### The biaxial strain in the (0001) plane that gives SiO2 (P6_222) a chosen minimum direct gap

For SiO2 (P6_222), the aim is to locate the biaxial strain in the (0001) plane at which the minimum direct gap equals 5.678 eV within 0.008 eV. The runs below were done with PBEsol in VASP 6.6.1. For this question the available runs cover -3, -2, -1 and 0 % only.

The search begins at -2 %, where the result is 5.626 eV. The result is below what is sought. To learn which way the setting should change, a second calculation is done at 0 %, which gives 5.718 eV. A linear estimate from the last two results puts the target near -0.9 %, so the next run is at -1 %, the closest setting available, and gives 5.678 eV. With this the result falls inside the tolerance, so no further runs are needed.